We set out to find which of 10 crystals of four elements has a maximum zone-centre phonon frequency without LO shift of 709.9 cm⁻¹, within 20.0 cm⁻¹, calculating the maximum zone-centre phonon frequency without LO shift with PET-OMat-S in UPET for one candidate at a time. For each of the candidates, the mean nearest-neighbour distance is available from previous calculations, as shown below.

```
candidate          mean nearest-neighbour distance (Å)
Zr2HfCN2 (P3m1)                                  2.293
Li2InBS4 (I-4)                                   2.144
PdIrSiGe (Pmn2_1)                                2.450
Mg2Cd3TeSe4 (Cm)                                 2.653
Fe2CoPtB2 (Pma2)                                 2.163
In4CuAuSn4 (C2)                                  2.802
GaInAsP (P-4m2)                                  2.503
CrFePt2P2 (P-62m)                                2.318
GaB2SbN2 (P3m1)                                  1.827
Ba4HgSnS6 (P-3m1)                                3.072
```

The selection was guided by the trend seen earlier for crystals of four elements, in which a larger mean nearest-neighbour distance mostly comes with a lower maximum zone-centre phonon frequency without LO shift. A first calculation, for GaB2SbN2, yielded a maximum zone-centre phonon frequency without LO shift of 935.7 cm⁻¹. Since the value lay above the target, the next candidate was Fe2CoPtB2, which has a larger mean nearest-neighbour distance of 2.163 Å, and its calculation returned 524.1 cm⁻¹. From a linear estimate based on the last two results we expected the target near a mean nearest-neighbour distance of 2.011 Å, so we took Li2InBS4, the closest remaining candidate at 2.144 Å, and obtained 603.9 cm⁻¹. Taken together, the results so far and the rule that guided the search place the wanted crystal at a mean nearest-neighbour distance between 1.827 Å and 2.144 Å, yet none of the untried candidates falls in that range, so the search ends here without a match. The closest result was that of Li2InBS4, at 603.9 cm⁻¹.